Among 10 crystals that contain sulfur, a crystal with a minimum direct gap of 1.4 eV, within 0.1 eV, was sought. The minimum direct gap was calculated for one candidate at a time with PBEsol in VASP. Structural relaxation was carried out beforehand with PBE. Each candidate is listed below with its mean atomic mass, which was available before the search.

| candidate | mean atomic mass (u) |
|---|---|
| MgZn3Se2S2 (Pm) | 55.3 |
| AgBS2 (I-42d) | 45.7 |
| CuBS2 (I-42d) | 34.6 |
| HgPbS2 (P3m1) | 118.0 |
| AlInHgSe2S2 (C2) | 80.6 |
| Cd6Te2SeS3 (P31m) | 92.1 |
| ZnSO4 (I-4) | 26.9 |
| Ba3Zr2S7 (I4/mmm) | 68.2 |
| AuBS2 (I-42d) | 68.0 |
| Zn3TeSeS (P3m1) | 72.5 |

The choice of candidates relied on earlier results for crystals that contain sulfur, in which the minimum direct gap is mostly smaller where the mean atomic mass is higher.

The calculation for Ba3Zr2S7, taken first, yields 0.7 eV. The result is too low. The next candidate, MgZn3Se2S2, has a lower mean atomic mass (55.3 u) and gives 1.5 eV. With this result within the tolerance, the search is complete. It required two runs.